My goal was to find, among 11 crystals that contain zinc, one whose minimum direct gap comes to 2.73 eV within 0.07 eV. I ran rSCAN calculations in GPAW 26.7.0 for one candidate at a time. Here are the candidates with their mean atomic mass, which I had beforehand:

| candidate | structure | mean atomic mass (u) |
|---|---|---|
| ZnS | zinc blende | 49 |
| ZnO | rock salt | 41 |
| MgZnSe2 | P3m1 | 62 |
| ZnSe | wurtzite | 72 |
| ZnHgS2 | P3m1 | 83 |
| Zn3TeSeS | P3m1 | 72 |
| MgZn2O3 | P3m1 | 34 |
| CdZnS2 | P3m1 | 60 |
| MgZn2Se3 | P3m1 | 65 |
| ZnCdTe2 | P3m1 | 108 |
| LiZnSb | half-Heusler | 65 |

Earlier results for crystals that contain zinc show that those with a higher mean atomic mass mostly have a smaller minimum direct gap, so I used that to guide my choice.

1. I began with ZnHgS2 and found a minimum direct gap of 0.87 eV.
2. Too low. Next I took ZnO, whose mean atomic mass is lower (41 u), and got 3.05 eV.
3. A linear estimate from the two latest results gives a mean atomic mass near 47 u. I picked ZnS, whose mean atomic mass of 49 u is closest, and found 2.72 eV.

So this one fits, and I did not need to look further.